**Elastic constant C11 across crystals that contain magnesium: a search for a target value**

Which of 8 crystals that contain magnesium has an elastic constant C11 of 70.0 GPa, within 2.0 GPa? We calculate the elastic constant C11 candidate by candidate with revPBE+D3 in SIESTA. The following table gives the volume per atom of the candidates, as obtained in earlier calculations.

| candidate | structure | volume per atom (Å³) |
|---|---|---|
| MgI2 | R-3m | 34.80 |
| MgCl2 | R-3m | 22.52 |
| MgSiAs2 | I-42d | 23.53 |
| MgZn2Te2Se | P3m1 | 28.47 |
| MgSiN2 | I-42d | 10.72 |
| MgCd2Te2Se | P3m1 | 32.04 |
| MgHg2Te2Se | P3m1 | 32.31 |
| MgBr2 | R-3m | 26.93 |

Among crystals that contain magnesium, a larger volume per atom has mostly gone together with a lower elastic constant C11 in earlier results, and the search makes use of this.

For MgSiN2, the first candidate, we obtain an elastic constant C11 of 316.1 GPa. This is too high, so we take a crystal with a larger volume per atom next: MgHg2Te2Se, whose volume per atom is 32.31 Å³. It gives 62.4 GPa. A straight line through the last two results puts the target at a volume per atom of about 31.66 Å³. Among the remaining candidates MgCd2Te2Se comes nearest (32.04 Å³), and it gives 59.2 GPa. The result for MgCd2Te2Se moves away from the target, against the rule of thumb. The volume per atom is not all that counts. We continue the search. To raise the result, we pick MgZn2Te2Se, whose volume per atom is smaller at 28.47 Å³. The calculation gives 70.8 GPa. The result lies within the tolerance. We take this crystal as the answer and end the search.